**Finding the strain along [001] under uniaxial stress that gives Cs2Au2I3Cl3 (Fmm2) a chosen minimum direct gap**

For Cs2Au2I3Cl3 (Fmm2), we search for the strain along [001] under uniaxial stress that brings the minimum direct gap to 1.699 eV, allowing a deviation of 0.030 eV. All runs use PBE0@PBE in GPAW. The atomic positions and cell shapes come from an earlier relaxation with PBE. Only the following settings are available for runs: -3.6, -2.4, -1.2 and 0 %.

A first calculation at 0 % yields 2.311 eV.

The result at the extreme setting exceeds the target, which leaves settings on a single side. Of these, −1.2 % is the next to run, and it returns 2.143 eV.

A straight line through the last two runs reaches the target at about −4.4 %. The nearest available setting is −3.6 %, which gives 1.694 eV.

Since this is within the tolerance, the search is finished after three runs.